This protocol describes a search through 13 crystals that contain antimony for a maximum zone-centre phonon frequency without LO shift of 302.9 cm⁻¹, within 7.0 cm⁻¹. The candidates are calculated one by one with UPET at the PET-OMat-S+D3(BJ) level. For each candidate, the bulk modulus is known from previous calculations, as listed here.

| candidate | structure | bulk modulus (GPa) |
|---|---|---|
| SnSb2Te2Se2 | R3m | 36.86 |
| AlGaIn2Sb4 | P-4m2 | 45.02 |
| Bi4Sb2Te9 | C2/m | 36.86 |
| GaIn4Sb3As2 | Cm | 47.34 |
| AlInSbAs | P3m1 | 53.24 |
| BiSb3Te4Se2 | Cm | 26.89 |
| Sb3AsTe4Se2 | R3m | 34.57 |
| AlGa2Sb2As | Imm2 | 56.08 |
| AlGa2SbP2 | Cm | 70.20 |
| Sb6Te8S | C2/m | 25.59 |
| AlGaIn3Sb5 | Cm | 44.88 |
| Cd2Sb2Te5 | P-3m1 | 45.36 |
| NaLaMg4Sb4 | P2/m | 41.92 |

Earlier results for crystals that contain antimony show that those with a higher bulk modulus mostly have a higher maximum zone-centre phonon frequency without LO shift. This guides the choice of the next candidate.

Run 1: GaIn4Sb3As2, which gives 233.1 cm⁻¹.

Since we are below the target, we move to a higher bulk modulus. AlInSbAs, at 53.24 GPa, gives 298.8 cm⁻¹.

This value matches the target of 302.9 cm⁻¹, so the crystal is the one sought, and we stop here.